We seek the biaxial strain in the (0001) plane at which SiC (wurtzite) has a volume per atom of 10.48 Å³, to within 0.02 Å³. The volume per atom is calculated with EDIP using LAMMPS. Consider only -0.75, 0, +0.75 and +1.5 %, since runs at any other setting are not possible here.

The run at 0 % returns 10.38 Å³. With the value too low, the next setting is chosen on the side indicated by the fact that stretching a crystal usually gives it more volume. This is +0.75 %, and the result is 10.49 Å³. Since this agrees with the target 10.48 Å³ within the tolerance, the search stops here.